### Which biaxial strain in the (110) plane gives CoRuSiGe (P4mm) the wanted Fermi velocity

The aim was to find the biaxial strain in the (110) plane at which the Fermi velocity of CoRuSiGe (P4mm) reached 2.354 ×10⁵ m/s, within 0.008 ×10⁵ m/s. Calculations with PBEsol in GPAW 26.7.0 were used. Runs were possible only at -3, -2, -1 and 0 %.

The first run, at 0 %, gave 2.397 ×10⁵ m/s.

The search opened at an extreme setting. The value there exceeded the target, so the next run moved inward to −1 %, which yielded 2.381 ×10⁵ m/s.

The last two results, joined by a straight line, pointed to about −2.7 %. The nearest setting was −3 %, which gave 2.293 ×10⁵ m/s.

From a straight line through the last two points, the target lay at about −1.6 %. A run at the nearest available setting, −2 %, returned 2.340 ×10⁵ m/s.

No setting met the tolerance. The target of 2.354 ×10⁵ m/s lay between the results for −2 % and −1 %, two neighbouring settings, but neither result came within the tolerance. The closest was −2 %, at 2.340 ×10⁵ m/s. A linear interpolation between the two results reached the target at about −1.7 %.